Starting from 13 films with (010) faces, candidates were calculated one by one with LDA in VASP 6.6.1 to find one with an ionisation energy of 5.436 eV, within 0.090 eV. The crystal structures had been relaxed with HSE06 before these calculations.

Earlier calculations had already given the band gap for every candidate, as shown in the following table.

| candidate | crystal structure | film | band gap (eV) |
|---|---|---|---|
| CdGeN2(010) | Pna2_1 | 13.7 Å | 0.988 |
| SrW2O6(010) | C2/m | 4.4 Å | 2.386 |
| Mg2CdSeS2(010) | Cmc2_1 | 3.6 Å | 2.845 |
| Ga2O3(010) | Pbcn | 7.5 Å | 0.997 |
| CdSiN2(010) | Pna2_1 | 16.7 Å | 1.526 |
| TaGaO4(010) | P2/c | 16.7 Å | 3.187 |
| CaO2(010) | C2/c | 5.3 Å | 1.681 |
| Ag2SiSe3(010) | Cmc2_1 | 10.8 Å | 0.981 |
| SrS3(010) | Aea2 | 16.1 Å | 1.149 |
| SiGeN2O(010) | Cc | 8.5 Å | 2.393 |
| Pb2TeSe(010) | C2/m | 4.4 Å | 1.260 |
| Ag2SnTe2Se(010) | Cmc2_1 | 6.7 Å | 0.858 |
| SnPb4TeSe4(010) | R3m | 8.7 Å | 0.855 |

Earlier results for films with (010) faces showed that those with a larger band gap mostly had a higher ionisation energy. This guided the choice of candidates.

1. First, CdGeN2(010) was calculated, giving 6.029 eV.
2. The value exceeded the target, so the search moved to a smaller band gap, taking SnPb4TeSe4(010) (0.855 eV). It gave 4.768 eV.
3. The value fell short of the target, so the search moved to a larger band gap, taking Ag2SiSe3(010) (0.981 eV). It gave 5.570 eV.
4. Being too high, this pointed to a crystal with a smaller band gap. The choice was Ag2SnTe2Se(010), with 0.858 eV, and it gave 5.495 eV.

This crystal satisfied the target within the tolerance, and no further candidates were checked.